The aim was to identify which of 9 crystals of space group P1 had a mean nearest-neighbour distance of 2.653 Å within 0.020 Å. Candidates were calculated one after the other with PBE+D3(BJ) in the unnamed plane-wave code.

The mean atomic mass, already known for every candidate, is listed in the following table.

| candidate | mean atomic mass (u) |
|---|---|
| Bi6Sb2Te10SeS | 144 |
| SbI3ClF7 | 56 |
| Nb3WSe4S4 | 76 |
| WTeS | 114 |
| Si2Se3S | 54 |
| Te7Se5 | 107 |
| Nb2Br3Cl5 | 60 |
| Nb3W5Se8S8 | 87 |
| SbI3Cl5F3 | 61 |

Previous results on crystals of space group P1 showed the mean atomic mass and the mean nearest-neighbour distance mostly rising together, those with a higher mean atomic mass having a larger mean nearest-neighbour distance. This guided the search.

We began with Si2Se3S, which gave 2.222 Å. As the result was too low, Te7Se5 followed, with a higher mean atomic mass of 107 u. It gave 2.644 Å. This value fell within the tolerance, so the crystal was accepted and the search was concluded.